We are given 12 crystals of three elements. We look for one whose band gap equals 1.215 eV to within 0.100 eV. Each candidate is calculated separately with G0W0@LDA in ABINIT. Before these calculations, all structures had been relaxed with r2SCAN.

We already have the mean atomic mass for each crystal. It is shown in the table.

| candidate | mean atomic mass (u) |
|---|---|
| TlGeI3 (R3m) | 131.54 |
| GaInP2 (P-4m2) | 61.62 |
| LiNbO3 (cubic perovskite) | 29.57 |
| GaBN2 (P-4m2) | 27.14 |
| InAlSb2 (P-4m2) | 96.33 |
| K3TeF (Pm-3m) | 52.78 |
| Ca2MgTe3 (P-3m1) | 81.21 |
| SrHfO3 (cubic perovskite) | 62.82 |
| ScNbO4 (Cmmm) | 33.64 |
| CsGeCl3 (R3m) | 62.38 |
| LiAlS2 (P6_3/mmc) | 24.51 |
| Ca2MgSe3 (P-3m1) | 56.90 |

Earlier results for crystals of three elements show a trend. Those with a higher mean atomic mass mostly have a smaller band gap. We use this to guide the choice.

First we take GaBN2. Its band gap is 4.572 eV.

This is too high. So we choose a crystal with a higher mean atomic mass: InAlSb2, with 96.33 u. It gives 0.872 eV.

From the last two points, a straight line predicts a mean atomic mass of roughly 89.92 u. The nearest remaining crystal is Ca2MgTe3, with 81.21 u. It yields 2.761 eV.

Step one is to fix the range. By the search rule and the results so far, the mean atomic mass of the wanted crystal lies between 81.21 u and 96.33 u. Step two is to compare the untried candidates with this range. No candidate falls within it. The closest result stays with InAlSb2, at 0.872 eV.